**A target formation energy among crystals that contain zirconium**

Which of 13 crystals that contain zirconium has a formation energy of -1.46 eV/atom, within 0.10 eV/atom? We calculate the formation energy for one candidate at a time, with PBE in VASP.

Earlier calculations give the volume per atom of each candidate. The table lists them.

| candidate | structure | volume per atom (Å³) |
|---|---|---|
| Zr2VRe3 | P6_3/mmc | 17.28 |
| Zr9NiRe4 | P6_3/mmc | 19.85 |
| Zr2HfGeO8 | Pmm2 | 11.25 |
| ZrHfGe2O8 | P422 | 10.49 |
| Ho2Zr7Co2Ge4 | P4/mbm | 20.14 |
| Zr2Mn12As7 | P-6 | 14.16 |
| ZrTiMn2O6 | R3 | 11.70 |
| ZrCrAgTe4 | P2/m | 28.55 |
| Mg2ZrSiO6 | R3 | 10.23 |
| ZrHf2SnO8 | I-42m | 11.51 |
| ZrHf3N4 | Pm-3m | 11.78 |
| ZrNb2 | I4/mmm | 19.89 |
| Zr4In5Ni2 | P2/m | 20.62 |

For crystals that contain zirconium, earlier results link the two properties: when the volume per atom is larger, the formation energy is mostly higher. We choose candidates with this in mind.

Candidate one is ZrNb2. The calculation gives 0.03 eV/atom.

This is too high. So we pick a crystal with a smaller volume per atom: ZrHf3N4, with 11.78 Å³. It gives -1.75 eV/atom.

We draw a straight line through the last two points. It predicts the target near a volume per atom of 13.10 Å³. The closest remaining candidate is Zr2Mn12As7 (14.16 Å³). Its result is -0.34 eV/atom.

The search ends here without a match. The results so far and the search rule place the wanted volume per atom between 11.78 Å³ and 14.16 Å³. No untried candidate falls in that range. The closest result is that of ZrHf3N4, with -1.75 eV/atom.